Finding a density match among crystals of space group P2_13

Search across 13 crystals of space group P2_13. Target density: 5.83 g/cm³ ± 0.30 g/cm³. Each candidate is run with PET-OMAD-S in UPET. Mean atomic mass is already known for all candidates:

<table>
<tr><th>candidate</th><th>mean atomic mass (u)</th></tr>
<tr><td>BeAu</td><td>102.99</td></tr>
<tr><td>SnSO</td><td>55.59</td></tr>
<tr><td>IrSbTe</td><td>147.19</td></tr>
<tr><td>AlAg</td><td>67.43</td></tr>
<tr><td>MoGe</td><td>84.29</td></tr>
<tr><td>GaPt</td><td>132.40</td></tr>
<tr><td>CoAsS</td><td>55.30</td></tr>
<tr><td>PdAsSe</td><td>86.77</td></tr>
<tr><td>RuSi</td><td>64.58</td></tr>
<tr><td>CoGe</td><td>65.78</td></tr>
<tr><td>PdSbS</td><td>86.75</td></tr>
<tr><td>NiBiSe</td><td>115.55</td></tr>
<tr><td>RuGe</td><td>86.85</td></tr>
</table>

Among crystals of space group P2_13, earlier results link a higher mean atomic mass to a higher density in most cases. The search uses this to pick the next candidate.

RuGe is run first and gives 10.27 g/cm³. The result is above target, so SnSO, with a lower mean atomic mass of 55.59 u, is next. It gives 5.92 g/cm³. Match found after two runs: this is the crystal that was sought.